Which of 11 crystals that contain chromium reaches a net spin moment per atom of 0.241 μB, to within 0.040 μB? Candidates are calculated in turn with PBEsol in VASP.

Earlier calculations provide the mean nearest-neighbour distance of all candidates, as summarized below.

```
candidate,mean nearest-neighbour distance (Å)
MgCr2Se4 (spinel),2.52
CaCrMoO6 (P312),1.95
CrPdO2 (C2/m),1.96
MnCrB4 (Pmmm),1.89
CrFeSb2 (P-3m1),2.59
CrPdPt2 (P4/mmm),2.72
CrCdS2 (R3m),2.39
Ti4NbCrN6 (P-3m1),2.09
CrInCoCu (P4mm),2.52
CrSbO3 (R3c),1.99
CrNi3 (I4/mmm),2.44
```

Within crystals that contain chromium, those with a larger mean nearest-neighbour distance have mostly shown a larger net spin moment per atom in earlier results, and the selection follows this rule.

For CrInCoCu, the first candidate, the result is 1.015 μB. Since the result exceeds the target, the next choice is CaCrMoO6, whose mean nearest-neighbour distance of 1.95 Å is smaller. It yields 0.222 μB. This is the crystal sought, and the search ends.